Screening crystals that contain beryllium by effective electron mass

Which of these 11 crystals that contain beryllium has an effective electron mass of 0.26 mₑ, to within 0.01 mₑ? We find out by calculating candidates one after another with PBEsol in Quantum ESPRESSO. From earlier calculations, the candidates have the following values of band gap:

| candidate | band gap (eV) |
|---|---|
| Be4CdS5 (I-4m2) | 2.638 |
| BeO (P4_2/mnm) | 7.101 |
| BeS2 (Cccm) | 1.047 |
| ZnBeHgTe3 (P3m1) | 0.474 |
| MgBe3O4 (Pm) | 5.487 |
| Be3CdTe4 (Cm) | 1.595 |
| BaBe2N2 (I4/mcm) | 1.223 |
| ZnBeS2 (I-42d) | 2.974 |
| Na2BeSiO4 (Pc) | 4.536 |
| ZnBeS2 (P-6m2) | 2.046 |
| ZnBe2F6 (C222) | 5.982 |

The choice is guided by earlier results for crystals that contain beryllium, where a larger band gap usually came with a larger effective electron mass.

First up is Be4CdS5, with an effective electron mass of 0.43 mₑ.

Since the value is too high, we try BeS2, which has a smaller band gap of 1.047 eV. Result: 0.26 mₑ.

This crystal fits the requirement, which wraps up the search after two runs.